The question is at which pressure the effective hole mass of LiTaO3 (R-3c) reaches 0.664 mₑ, within 0.004 mₑ. I answered it with calculations using PBEsol in VASP. Settings other than 0, 8, 12 and 16 GPa could not be run, so only those values are covered.

I began at 0 GPa and got 1.716 mₑ. With the first run at the end of the range already too high, the search could only move one way. Running 8 GPa gave 0.699 mₑ.

Continuing in the same direction to 12 GPa gives 0.675 mₑ. That moved the right way but not far enough, so the next run is at 16 GPa, further on. It gives 0.666 mₑ. That meets the target: 16 GPa gives 0.666 mₑ, after four runs.

All runs in one place, in the order they were done:

| pressure (GPa) | hole mass (mₑ) |
|---|---|
| 0 | 1.716 |
| 8 | 0.699 |
| 12 | 0.675 |
| 16 | 0.666 |